### Identifying a crystal with a target volume per atom among crystals of four elements

The task was to identify which of 11 crystals of four elements has a volume per atom of 20.23 Å³ within 0.60 Å³. The volume per atom was computed successively for individual candidates with rSCAN in VASP.

For all candidates, the mean atomic mass is known in advance, as listed below.

| candidate | structure | mean atomic mass (u) |
|---|---|---|
| Ti2SnPb3O9 | Pm | 65 |
| Ba2NaBrO6 | Fm-3m | 47 |
| Y2ScAlO6 | R-3 | 35 |
| KLiTa2O6 | Cmmm | 50 |
| CoNiSiGe | Pmmm | 55 |
| ZrHfSe2O2 | Pmm2 | 77 |
| ScNbPb2O6 | P4/mmm | 65 |
| Na2MgC2O6 | R-3 | 17 |
| ZrSnSe2S2 | P-4 | 72 |
| AlGaSbAs | R3m | 73 |
| GaInCu2O4 | P-3m1 | 47 |

Earlier results for crystals of four elements show that those with a higher mean atomic mass mostly have a larger volume per atom. This trend was used to guide the choice among the candidates. For Y2ScAlO6, the first candidate, the calculation yields 11.29 Å³. With the value below the target, the search moved to CoNiSiGe, a crystal with a higher mean atomic mass (55 u), which gives 11.44 Å³. Since the result is too low, ZrHfSe2O2, whose mean atomic mass is higher at 77 u, was calculated next, giving 19.82 Å³. The result lies within the tolerance, and this crystal is therefore the one sought.